At which strain along [100] under uniaxial stress does Zr4Cr3N7 (C2/m) have a mean nearest-neighbour distance of 2.0999 Å? Tolerance 0.0010 Å. Runs use PBEsol in VASP. We can compute at -3, -2, -1 and 0 % and at no other settings.

Run 1, at 0 %, gives 2.1187 Å. The result is too high. From physics, stretching a crystal usually moves its atoms apart. So the search goes to −1 %. It gives 2.1089 Å. A line through the last two points hits the target near −1.9 %. Closest option is −2 %. Got 2.0993 Å. That is within the tolerance. We stop here.

The runs above, listed in order:

| strain (%) | mean nearest-neighbour distance (Å) |
|---|---|
| 0 | 2.1187 |
| −1 | 2.1089 |
| −2 | 2.0993 |